The aim was to find the strain along [010] under uniaxial stress at which the minimum direct gap of Ge8Se7S (Cm) reached 0.871 eV within 0.006 eV. This was determined from rev-vdW-DF2 calculations in VASP. The grid of settings comprised -2.25, -1.5, -0.75 and 0 % only.

A first calculation was made at 0 % and gave 0.911 eV.
Since the result from the extreme setting used first was too high, all remaining candidates lay on one side of it. The run with -1.5 % followed and yielded 0.828 eV.
According to a linear estimate based on the last two runs, the target lay at about -0.72 %. The next run was therefore made at -0.75 %, giving 0.867 eV.
With this result inside the tolerance, the search ended.